The question addressed here is at which strain along [010] under uniaxial stress the density of WAs2 (C2/m) comes to 10.885 g/cm³ within 0.008 g/cm³. Calculations with OFR2 in VASP 6.6.1 provide the answer. Runs can be carried out at 0, +1, +2 and +3 %, and at no other setting.

At 0 %, the initial run gives 10.943 g/cm³. The value obtained so far is too high. Since stretching a crystal usually lowers its density, the next run uses +2 %, which gives 10.830 g/cm³. A linear estimate from the last two results places the target near +1.0 %. The closest setting available, +1 %, yields 10.885 g/cm³. This value lies within the tolerance of the target, so the search stops here.

All runs described above appear in the table below, in the order of their execution.

| strain (%) | density (g/cm³) |
|---|---|
| 0 | 10.943 |
| 2 | 10.830 |
| 1 | 10.885 |